## Search over share of S replaced by Se for a wanted formation energy in La2S2O (Pnma)

For La2S2O (Pnma), find the share of S replaced by Se that gives a formation energy of -2.6462 eV/atom, within 0.0060 eV/atom. Method SevenNet-l3i5, program SevenNet. Only 0, 12.5, 50, 75 and 100 % are available as settings.

Start at 12.5 %, giving -2.6818 eV/atom. Too low. A second run at 75 % shows which way to go. It gives -2.6064 eV/atom. The last two points, joined by a straight line, give about 42 %. Closest available is 50 %, giving -2.6435 eV/atom. This lies within tolerance. No further runs are needed.